There are 11 films that contain chromium to choose from. We want one with a net spin moment per atom of 1.47 μB, give or take 0.05 μB. We calculate one candidate at a time with PBEsol in VASP.

We already have the mean nearest-neighbour distance for each candidate from earlier calculations. Here they are.

| candidate | crystal structure | film | mean nearest-neighbour distance (Å) |
|---|---|---|---|
| Nb2CrFe(110) | P4/mmm | 4.3 Å | 2.44 |
| CrAgS2(11-20) | R3m | 3.5 Å | 2.30 |
| CrGeTe2(001) | Pnnm | 4.0 Å | 2.71 |
| CrSb(10-10) | NiAs type | 6.8 Å | 2.67 |
| CrGe(001) | P2_13 | 4.7 Å | 2.26 |
| Cr5S4O6(001) | – | 7 Å, S at the surface | 1.88 |
| MnCrTe2(10-10) | P-3m1 | 14.2 Å | 2.75 |
| CrFeSb2(10-10) | P-3m1 | 13.6 Å | 2.56 |
| CrFeAs(100) | P4/nmm | 3.6 Å | 2.34 |
| CrSb2(001) | Pnnm | 4.7 Å | 2.62 |
| CrSe(11-20) | NiAs type | 7.4 Å | 2.49 |

I used a trend from earlier results for films that contain chromium. In these, a larger mean nearest-neighbour distance mostly comes with a larger net spin moment per atom. First we calculate CrFeAs(100). It gives 0.95 μB. The value is too low, so the next crystal needs a larger mean nearest-neighbour distance. We try CrFeSb2(10-10) (2.56 Å) and get 0.90 μB. The result for CrFeSb2(10-10) moved away from the target. This goes against the rule of thumb. So mean nearest-neighbour distance is not all that counts. We continue the search. Since the result is too low, we look for a larger mean nearest-neighbour distance. MnCrTe2(10-10) has 2.75 Å. Its result is 1.83 μB. Fitting a straight line to the last two results, we expect the target at a mean nearest-neighbour distance of about 2.68 Å. The best match left is CrSb(10-10), with 2.67 Å. This gives 1.49 μB. It meets the target within the tolerance. The search needed four runs to find this crystal.